# Selecting from crystals of three elements by effective electron mass

This section looks for a crystal among 12 crystals of three elements whose effective electron mass is 0.336 mₑ, within 0.020 mₑ. Candidates are calculated one after another with optB88-vdW in CP2K 2026.2. The geometries come from an earlier relaxation with PBEsol.

From earlier calculations, the candidates have the following values of the band gap.

\begin{tabular}{lrr}
\hline
candidate & structure & band gap (eV) \\
\hline
La2SeO2 & P-3m1 & 2.30 \\
Ga5As4P & R3m & 0.53 \\
Al3AsP2 & P3m1 & 1.51 \\
TaNbO5 & P2\_1/m & 2.04 \\
ZrSiC2 & R3m & 1.00 \\
Zn4Te3Se & P-43m & 1.04 \\
Na6I3N & Fm-3m & 0.67 \\
Si3GeO8 & Immm & 3.84 \\
LiGaO2 & P4\_12\_12 & 3.32 \\
Si4SnC5 & Cm & 1.17 \\
HfSiC2 & P6\_3mc & 1.08 \\
Rb4HfSe4 & P-43m & 2.50 \\
\hline
\end{tabular}

The choice of candidates follows a pattern seen in earlier results for crystals of three elements: a larger band gap mostly comes with a larger effective electron mass.

The first candidate is Na6I3N, and its effective electron mass comes out as 0.210 mₑ. Too low. The search turns to Si4SnC5, whose band gap of 1.17 eV is larger, and finds 0.292 mₑ. A straight line through the last two results puts the target at a band gap of about 1.44 eV. Of the remaining candidates, Al3AsP2 comes nearest (1.51 eV), and it gives 0.332 mₑ. That makes it the crystal sought, and the search stops after three runs.